We ask at which biaxial strain in the (100) plane the mean nearest-neighbour distance of ZrHf3Se8 (P2/m) reaches 2.6759 Å, within 0.0008 Å, and answer this with calculations using PBE+D3(BJ) in GPAW. Only the settings -0.75, 0, +0.75 and +1.5 % enter the calculations, so the answer must come from among them.

At 0 %, the first calculation yields 2.6700 Å.

The search now has a value that is too low. Because stretching a crystal usually moves its atoms apart, it turns to +0.75 %, and this run produces 2.6756 Å. The value now falls within the tolerance, which ends the search after two runs.